**Which of the crystals of space group P-3m1 that contain ruthenium has the wanted Debye temperature?**

The goal is a Debye temperature of 386.59 K, within 7.00 K. The candidates are 12 crystals of space group P-3m1 that contain ruthenium. We calculate them one after the other with PBEsol, using VASP. Below is the mean atomic mass of each candidate. These values are already known.

| candidate | mean atomic mass (u) |
|---|---|
| TiAl2Ru3 | 68 |
| Al3Rh2Ru | 65 |
| Zr2AlRu3 | 85 |
| Hf2AlRu3 | 115 |
| ZrAl2Ru3 | 75 |
| Al2CuRu3 | 70 |
| HfAl2Ru3 | 89 |
| Nb4Ru2CN | 75 |
| Ti3Ru2Os | 89 |
| Al2Ru3Si | 64 |
| PdRu | 104 |
| Al3RhRu2 | 64 |

We use a trend from earlier results. In crystals of space group P-3m1 that contain ruthenium, a higher mean atomic mass usually comes with a lower Debye temperature.

We start with Al3Rh2Ru. Its Debye temperature comes out as 552.75 K. Too high. We move to a higher mean atomic mass and choose Hf2AlRu3, whose mean atomic mass is 115 u. The result is 381.87 K. The search ends here, after two runs. This is the crystal we looked for.